# A screen of crystals of 5 elements for a chosen transverse speed of sound

The task was to find a crystal with a transverse speed of sound of 3.24 km/s, within 0.10 km/s, among 11 crystals of 5 elements. Calculations used PET-OMat-S in UPET, one crystal after another.

The mean atomic mass was already known for every candidate. It is listed below.

| candidate | mean atomic mass (u) |
|---|---|
| MgZnSiGeN4 (P1) | 30.8 |
| AlIn4BAs5P (Cm) | 75.2 |
| K2NaAlAsP (Ima2) | 39.0 |
| ScAl2GaInN5 (Cm) | 35.3 |
| TiNbAl3NiRu4 (Amm2) | 68.5 |
| Hf2Sn2TeSe4S3 (P1) | 94.5 |
| LiFe3Co3Si2Ge2 (R3m) | 50.2 |
| Mg2Cd2Te2SeS (Pmm2) | 80.0 |
| Al4Cu2AsPSe4 (C222) | 54.7 |
| CdAg2SnTe3S (Cc) | 107.7 |
| AlIn4AuAs5P (Cm) | 90.7 |

Among crystals of 5 elements, a higher mean atomic mass had mostly gone with a lower transverse speed of sound in earlier results. We used this to choose. The first candidate was AlIn4BAs5P. Its transverse speed of sound came out as 2.48 km/s. This was too low. We picked Al4Cu2AsPSe4, with a lower mean atomic mass of 54.7 u. The result was 2.82 km/s. The value fell short, so we moved to a lower mean atomic mass. LiFe3Co3Si2Ge2, at 50.2 u, gave 3.30 km/s. That was within the tolerance, so this crystal was the one sought. No more crystals were tried.